### LuY2ClO4 (P4/mmm): finding the right pressure for a target density

Looking for the pressure that puts the density of LuY2ClO4 (P4/mmm) at 5.879 g/cm³ to within 0.040 g/cm³, using PBE calculations in VASP. The available settings are limited to 0, 3, 6 and 9 GPa, and the answer must be sought among these.

At 0 GPa the first run comes out at 5.621 g/cm³. The value so far is too low. Since pressure raises the density, the next run uses 3 GPa, which gives 5.896 g/cm³. That matches 5.879 g/cm³ within the tolerance. Search finished. Interpolated between runs, exactly 5.879 g/cm³ would come at roughly 2.81 GPa.